To find the strain along [010] under uniaxial stress at which the density of In8Te6SeS (Cmm2) comes to 5.688 g/cm³ (within 0.010 g/cm³), I did a series of PBE calculations with VASP 6.6.1. Keep in mind that the calculations can only be done at -1.5, 0, +1.5 and +3 %.

The run at +1.5 % came first, with 5.666 g/cm³. With the current value too low, and given that stretching a crystal usually lowers its density, the sensible next step was 0 %. It produced 5.717 g/cm³. Neither of the adjacent settings 0 % and +1.5 % gets within the tolerance, although 5.688 g/cm³ lies between what they give. The best of them is +1.5 %, with 5.666 g/cm³. By linear interpolation the target would be reached at about +0.9 %, which is not one of the available settings.